## Adjusting biaxial strain in the (001) plane to reach a chosen minimum direct gap for WMoO6 (P4cc)

For WMoO6 (P4cc), at which biaxial strain in the (001) plane does the minimum direct gap come to 0.75 eV within 0.01 eV? This is settled by LDA calculations in SIESTA 5.4.2. The crystal structures had been relaxed beforehand with r2SCAN. Runs can only be done at -2.25, -1.5, -0.75 and 0 %. Nothing in between is available.

A first calculation at 0 % comes out at 0.69 eV. As the opening run used the end-most setting and the result was too low, the search can only go one way from here. -1.5 % gave 0.80 eV. On a straight line through the last two results, the target would lie at about -0.82 %. The nearest setting to hand is -0.75 %. It gives 0.75 eV. This meets the target of 0.75 eV to within the tolerance, and the search ends.